Calculations with MS2 in GPAW, one candidate at a time, are used to find which of 8 crystals that contain germanium has a band gap of 0.472 eV, within 0.100 eV. A relaxation with HSE06 preceded these calculations and provided the crystal structures. The mean atomic mass is already known for every candidate, as listed below.

| candidate | mean atomic mass (u) |
|---|---|
| GeTe (R3m) | 100.11 |
| CdGeP2 (I-42d) | 61.75 |
| Sc2Ge2O7 (C2/m) | 31.56 |
| GeSnSe4 (I-4) | 84.54 |
| CdAg2GeSe2S2 (Fmm2) | 77.86 |
| Sc2GeSnO7 (Cm) | 35.75 |
| TiGeO4 (I-4m2) | 30.75 |
| Ag2HgGeSe2S2 (Fmm2) | 88.88 |

Earlier calculations on crystals that contain germanium show that the band gap mostly decreases as the mean atomic mass increases. This rule, which we apply only to crystals that contain germanium, guides the choice.

1. Starting with GeSnSe4, we find a band gap of 1.984 eV.
2. Since the value is too high, we look for a higher mean atomic mass. GeTe, at 100.11 u, gives 0.482 eV.

This is the crystal we were looking for, so the search ends after two runs.